At what share of Zr replaced by Hf does ZrPb2 (P2_1/m) reach a volume per atom of 24.647 Å³, to within 0.010 Å³? Calculations with PBEsol in the unnamed plane-wave code answer this. Only the settings 0, 25, 50, 75 and 100 % are available for runs.

Starting at 100 %, the result is 24.446 Å³. The first setting tried sits at the edge of the range, and the result was too low. Only settings on one side are left to try. 50 % comes next and yields 24.540 Å³.

That was a move in the right direction, though not far enough, so we go on to 0 %, which gives 24.649 Å³. That is close enough to the target of 24.647 Å³, and the search stops after three runs.